A target Young's modulus among crystals of four elements

For 12 crystals of four elements, the Young's modulus is calculated with SevenNet-l3i5 in SevenNet 0.13.0, candidate by candidate, until one reaches 122 GPa within 8 GPa. The following table lists the volume per atom for each candidate, taken from earlier calculations.

```
candidate	structure	volume per atom (Å³)
MgZn4Te2Se3	R3m	26.8
CaIrS2O	Cmcm	16.9
Rb8NbGaO8	C2/m	23.3
CdAg2SnS4	Ama2	25.4
Na3TaSb2O9	P-3m1	12.5
Cd4SiSnO8	P2/m	12.3
SrCaRu2O6	P4/mmm	12.4
Mg2SnPCl3	P4/mmm	22.8
PbSbAsO6	P312	14.3
CsLuSeS	P2_1/m	30.0
GdCdHgPt	F-43m	22.2
Sr3ZrTi2O9	P-3m1	13.1
```

Earlier results for crystals of four elements show that those with a larger volume per atom mostly have a lower Young's modulus. The search uses this to choose the next candidate.

For CsLuSeS, the first candidate, the result is 55 GPa. With the value too low, CdAg2SnS4 follows, with a smaller volume per atom of 25.4 Å³. It yields 36 GPa. Against expectation, CdAg2SnS4 moves the result away from the target. Since volume per atom does not account for everything, the search proceeds. To raise the result, the search moves to a smaller volume per atom, choosing CaIrS2O (16.9 Å³). Its result is 80 GPa. The result is too low, so the next candidate has a smaller volume per atom: Sr3ZrTi2O9, with 13.1 Å³. It gives 227 GPa. From the last two results, a linear estimate puts the target at about 15.8 Å³ in volume per atom. Among those left, PbSbAsO6 is nearest at 14.3 Å³, and its result is 117 GPa. That is within the tolerance, which ends the search with this crystal.